# Finding the strain along [11-20] under uniaxial stress that gives AlN (wurtzite) a chosen volume per atom

At which strain along [11-20] under uniaxial stress does the volume per atom of AlN (wurtzite) reach 10.496 Å³, within 0.010 Å³? PBE calculations in Quantum ESPRESSO 7.5 answer this. Only -4.5, -3, -1.5 and 0 % are available as settings for the runs.

At -1.5 %, the first calculation yields 10.586 Å³. The current result is too high. We use the fact that stretching a crystal usually gives it more volume and choose -3 % as the next setting. This run gives 10.496 Å³. That is close enough to the target 10.496 Å³, and the search ends. It takes two runs in total.